Among 13 crystals that contain tungsten, the aim is to find one with a maximum zone-centre phonon frequency without LO shift of 443.8 cm⁻¹, within 20.0 cm⁻¹. The maximum zone-centre phonon frequency without LO shift is calculated with PET-OMat-S in UPET 0.3.1, one candidate at a time. The mean nearest-neighbour distance of every candidate is known from earlier calculations. The following table collects these values.

```
candidate  structure  mean nearest-neighbour distance (Å)
CrWMo2N4       P-3m1                                2.140
CrWMo2N4        P3m1                                2.118
YbHfWO6         P4mm                                2.044
TiAl4W          F222                                2.688
Al5W2N7        P-6m2                                2.095
VWB2            Amm2                                2.059
TiTaW2          P4mm                                2.761
NaW3O9        P6/mmm                                2.003
Cr2WB3          Amm2                                2.002
AlPtW6          Pm-3                                2.562
WMoSi4          Cmme                                2.606
Ta2PtWSi4         Pm                                2.506
ZnCdW2O8          P2                                1.935
```

In crystals that contain tungsten, the maximum zone-centre phonon frequency without LO shift and the mean nearest-neighbour distance have mostly varied in opposite directions in earlier results. The search relies on this tendency when choosing candidates. The first candidate is Al5W2N7. Its maximum zone-centre phonon frequency without LO shift comes out as 716.6 cm⁻¹. Since the result is too high, a candidate with a larger mean nearest-neighbour distance is chosen. Ta2PtWSi4 has a mean nearest-neighbour distance of 2.506 Å and gives 436.2 cm⁻¹. This crystal is therefore the one sought, and the search ends.